This search goes through 9 crystals of space group I-4 to find one whose band gap is 7.783 eV, within 0.200 eV. Candidates are run one at a time with mBJ in VASP. We did not relax the structures with the same method: that step was done with r2SCAN.

Each candidate's mean atomic mass is known in advance. The values are:

| candidate | mean atomic mass (u) |
|---|---|
| SiGeO4 | 27 |
| Al2CdS4 | 42 |
| ZnCdSnPbAs4 | 100 |
| YAlGa2N4 | 39 |
| LiSiBO4 | 16 |
| LiPbBO4 | 41 |
| HfGe2SnO8 | 48 |
| GaAsS4 | 45 |
| SnSiO4 | 35 |

The search is guided by a trend seen in earlier results for crystals of space group I-4. Those with a higher mean atomic mass mostly have a smaller band gap.

1. The search begins with LiPbBO4, whose band gap is 2.751 eV.
2. The result is below the target. We move to a crystal with a lower mean atomic mass, LiSiBO4 at 16 u, and obtain 9.218 eV.
3. A straight line through the last two results puts the target at a mean atomic mass of about 22 u. Of the candidates left, SiGeO4 comes nearest (27 u), and it gives 7.676 eV.

This crystal therefore meets the target of 7.783 eV, and the search is complete after three runs.